The question here is at which share of Al replaced by In the density of states near the Fermi level of Al3Ni (R-3m) reaches 0.40 states/eV per atom, within 0.01 states/eV per atom, and calculations with PBE in VASP are used to answer it. The search is confined to the settings 0, 33.3, 50, 83.3 and 100 %, since these are the only ones at which a run can be made.

The search opens with a run at 100 %, which gives 0.48 states/eV per atom. The search began at an end of the available settings, where the result proved too high. With every remaining option on the opposite side, the natural next step was 83.3 %, and it produced 0.45 states/eV per atom. On a linear estimate based on the last two runs the target lies at roughly 55 %. Of the settings available, 50 % comes closest, and there the result is 0.40 states/eV per atom. That is close enough to 0.40 states/eV per atom, so no further run is needed.